**On the choice of biaxial strain in the (001) plane that gives YNi2Si2 (I4/mmm) a desired density**

The question here is at which biaxial strain in the (001) plane the density of YNi2Si2 (I4/mmm) reaches 5.59 g/cm³, within 0.01 g/cm³, and calculations with MACE-MPA-0 in MACE 0.3.16 are used to answer it. The search is confined to the settings 0, +0.75, +1.5 and +2.25 %, since these are the only ones at which a run can be made.

A first calculation at 0 % yields 5.73 g/cm³. It is known that stretching a crystal usually lowers its density. With the current value too high, this fixes the side on which the search must continue, and the run with +1.5 % returned 5.63 g/cm³. On a linear estimate based on the last two runs the target lies at roughly +2.10 %. Of the settings available, +2.25 % comes closest, and there the result is 5.59 g/cm³. This lies within the tolerance, and the search ends here.